Our question: at what pressure does the mean nearest-neighbour distance of NaInO2 (R-3m) reach 2.1937 Å, within 0.0050 Å? We answer it with PBE calculations in Quantum ESPRESSO. Our choice is limited to 0, 5, 10 and 20 GPa. Any other setting is outside what we can compute.

Our starting point is 0 GPa. There the value is 2.2913 Å. So far the value is too high. Since pressure usually brings the atoms closer together, the search moves to 10 GPa. That run gives 2.2353 Å. A linear estimate from the last two runs puts the target near 17.4 GPa. We take the closest setting we have, 20 GPa. The result is 2.1960 Å. That meets the tolerance. No further runs are needed.